Aim of this series: the share of Y replaced by Zr giving YB2 (P6/mmm) a density of states near the Fermi level of 0.211 states/eV per atom within 0.010 states/eV per atom, found from runs with PBEsol in VASP. We could run the calculations at 0, 25, 50, 75 and 100 %, and at no other settings.

First run at 100 %: 0.089 states/eV per atom.

The result of the first run, made at an end of the range of settings, was too low. That left only the settings on one side. 50 % was tried next and gave 0.216 states/eV per atom. The search ended here, since the result was inside the tolerance. Total: two runs.